Which of 10 crystals that contain aluminium has a Young's modulus of 335 GPa, within 10 GPa? We calculated the Young's modulus with r2SCAN in GPAW, one candidate at a time.

As a starting point, the table below lists the volume per atom of each candidate as obtained in earlier calculations.

| candidate | structure | volume per atom (Å³) |
|---|---|---|
| AlCd2AgTe4 | I-42m | 32.76 |
| AlInP2 | P-4m2 | 22.96 |
| AlGa2SbAs2 | P3m1 | 24.98 |
| AlInP2 | P3m1 | 23.01 |
| Al4SbP3 | P-43m | 22.56 |
| AlN | P6_3/mmc | 9.77 |
| AlN | wurtzite | 10.45 |
| Cs2AlGaS4 | C2 | 31.40 |
| Al2SbAs | P-4m2 | 26.03 |
| TiAl | P4/mmm | 16.05 |

For crystals that contain aluminium, earlier results indicate that the Young's modulus is mostly lower where the volume per atom is larger. The search made use of this relation.

The first candidate, Cs2AlGaS4, gives a Young's modulus of 21 GPa.

To raise the result, we selected a crystal with a smaller volume per atom: AlN (P6_3/mmc), at 9.77 Å³. Its calculation yields 333 GPa.

The result lies within the tolerance, and this crystal is therefore the one sought.